At which strain along [110] under uniaxial stress does the Fermi velocity of GaSb (I-4m2) come to 12.05 ×10⁵ m/s, to within 0.01 ×10⁵ m/s? This is answered here by PBEsol calculations using VASP 6.6.1. No settings other than -2.25, -1.5, -0.75 and 0 % are available for runs.

The search is begun at 0 %, where 12.10 ×10⁵ m/s is found.

At the outermost setting used in the first run, the value came out too high, which leaves only the settings on one side. Of these, -0.75 % is taken next and gives 12.08 ×10⁵ m/s.

The last step went in the right direction but not far enough, so -1.5 % is tried next. It gives 12.05 ×10⁵ m/s.

The target of 12.05 ×10⁵ m/s is thus reached within the tolerance, and the search ends here.